### Tuning the minimum direct gap of ZrHfO4 (Cmmm) by biaxial strain in the (001) plane

I sought the biaxial strain in the (001) plane at which the minimum direct gap of ZrHfO4 (Cmmm) comes to 3.41 eV with a tolerance of 0.01 eV, running PBE calculations in CP2K 2026.2 at several settings. The available data are limited to the settings 0, +0.5, +1 and +1.5 %.

I started the search at +0.5 %, where the value comes out as 3.48 eV. The result exceeds the target. To learn which way to proceed, I ran a second calculation at 0 %, with the result 3.52 eV. A straight line through the last two runs reaches the target at about +1.37 %. The nearest available setting is +1.5 %, and there I obtain 3.41 eV. With this result inside the tolerance, no further runs are needed. The search took three runs.